To identify which of 11 crystals that contain gallium has an elastic constant C44 of 58 GPa within 2 GPa, we compute the elastic constant C44 of individual candidates sequentially with PET-OMAD-S in UPET 0.3.1.

For each candidate, the formation energy has been determined in earlier calculations. These values are collected below.

| candidate | structure | formation energy (eV/atom) |
|---|---|---|
| AlGa3Sb4 | R3m | -0.12 |
| Ga2AsP | P3m1 | -0.34 |
| Sc2GaInN4 | R-3m | -1.01 |
| GaPd | P2_13 | -0.70 |
| Al2Ga3InN6 | R3 | -0.79 |
| NaGaSe2 | R-3m | -0.73 |
| ScAlGa4N6 | P3m1 | -0.91 |
| AgGaS2 | I-42d | -0.52 |
| Ga5Sb4As | R3m | -0.14 |
| Li3GaPbTe4 | P-43m | -0.47 |
| GaPt | P2_13 | -0.65 |

The choice of the next candidate is informed by earlier results for crystals that contain gallium, in which the elastic constant C44 tends to be lower where the formation energy is higher.

Calculation of the elastic constant C44 of Ga2AsP, the first candidate, gives 33 GPa. The result being too low, the search proceeds to GaPd, whose formation energy of -0.70 eV/atom is lower. It returns 48 GPa. A linear estimate from the two most recent results suggests a formation energy of approximately -0.94 eV/atom. The nearest remaining candidate is ScAlGa4N6, with -0.91 eV/atom, which yields 57 GPa. Its result meets the target of 58 GPa, so this is the crystal that was looked for.